For ZnAlInO4 (R3m), the biaxial strain in the (0001) plane giving a band gap of 1.731 eV (within 0.005 eV) is determined by PBE calculations in VASP. Results can be obtained for -1, 0, +1 and +2 %, but not for intermediate or other settings.

A first run at 0 % gives 1.741 eV. The result exceeds the target, but one run cannot show the direction. A second run, at +2 %, yields 1.642 eV.

Since the target falls between the runs at 0 % and +2 %, the next run is at +1 %, giving 1.729 eV. This lies within the tolerance, and the search is complete. An interpolation between runs gives about +0.83 % for exactly 1.731 eV.